**Effect of biaxial strain in the (0001) plane on the volume per atom of LuRu3B2 (P6/mmm)**

Calculations with r2SCAN, performed in VASP 6.6.1, are used to determine the biaxial strain in the (0001) plane at which LuRu3B2 (P6/mmm) attains a volume per atom of 13.134 Å³, within 0.050 Å³. Runs are restricted to the settings -3, -1.5, 0, +1.5 and +3 %.

The first run, at 0 %, gives 12.885 Å³.

At this stage the result was too low. It is known that stretching a crystal usually gives it more volume. Accordingly, the search moved to +1.5 %, where the calculated value was 13.146 Å³.

This result lies within the tolerance, and the search ended.